Search over biaxial strain in the (010) plane for a wanted in-plane stress in Si11Ge5 (Pm)

At which biaxial strain in the (010) plane does the in-plane stress of Si11Ge5 (Pm) reach 3.45 GPa, within 0.30 GPa? Answered by PET-OMAD-S calculations in UPET. Settings other than -2, -1, +1 and +2 % cannot be run.

At -2 % the result is -3.33 GPa.

Value too low. Because more stretching needs more tensile stress, the search moves to -1 %. Result: -1.65 GPa.

The last two points, joined by a straight line, give about +2.0 %. Closest available is +2 %, giving 3.38 GPa.

The target of 3.45 GPa is met within tolerance, so the search stops here.